Screening of crystals of space group P2/m for a target formation energy

Calculations with PBEsol in VASP are made, candidate by candidate, to find which of 12 crystals of space group P2/m reaches a formation energy of -0.27 eV/atom within 0.06 eV/atom. The table below lists the known mean atomic mass of each candidate.

| candidate | mean atomic mass (u) |
|---|---|
| MnFe2Ni3 | 57.1 |
| MgScTe2I | 90.3 |
| Sc4Al3InN8 | 30.5 |
| NaLaMg4Sb4 | 74.6 |
| HfTi2VO8 | 37.8 |
| CoHgPt2O4 | 89.2 |
| Ti6TaWC8 | 46.8 |
| GeSn3O8 | 46.4 |
| Au3PtSn4 | 157.6 |
| Ge2Sn4Se3S3 | 79.4 |
| TiCoTe4 | 102.9 |
| Y2AlGaN4 | 41.3 |

Earlier results for crystals of space group P2/m show that those with a higher mean atomic mass mostly have a higher formation energy. For crystals of space group P2/m, this is used to guide the choice. Calculation of the first candidate, TiCoTe4, yields -0.39 eV/atom. As the last value lies below the target, Au3PtSn4, with a higher mean atomic mass of 157.6 u, follows. It yields -0.30 eV/atom. This crystal is therefore the one sought, and the search ends after two runs.